The density of Te (Pm-3m) should come to 6.86 g/cm³, within 0.01 g/cm³. The question is which biaxial strain in the (110) plane achieves this. Runs with PBEsol in GPAW 26.7.0 are used to find out. Settings are fixed in advance. They are -1.5, -0.75, 0, +0.75 and +1.5 %, and runs are possible at these only.

The opening run uses 0 %. It yields 6.83 g/cm³. The value so far is too low. It is known that stretching a crystal usually lowers its density. The next setting is therefore -0.75 %. It gives 6.88 g/cm³. Settings -0.75 % and 0 % are adjacent. One result lies above 6.86 g/cm³ and the other below. Neither falls within the tolerance. The search stops here. The nearest result is 6.88 g/cm³, from -0.75 %. A straight-line estimate for the target is about -0.45 %.